This search varies the share of In replaced by Al for GaInAs2 (P3m1) until its density comes within 0.05 g/cm³ of 5.35 g/cm³. Each run uses PET-OMAD-S+D3(BJ) in UPET 0.3.1. Runs are possible only at 0, 33.3, 66.7 and 100 %.

The first try uses 100 % and yields 4.62 g/cm³.

The opening run takes an extreme setting. Its value comes out too low, so only the settings on one side stay in play. Next is 66.7 %, which gives 5.00 g/cm³.

By a straight line through the two latest runs, the target falls at about 36 %. The closest setting, 33.3 %, yields 5.33 g/cm³.

This meets the target of 5.35 g/cm³ within the tolerance, and the search stops.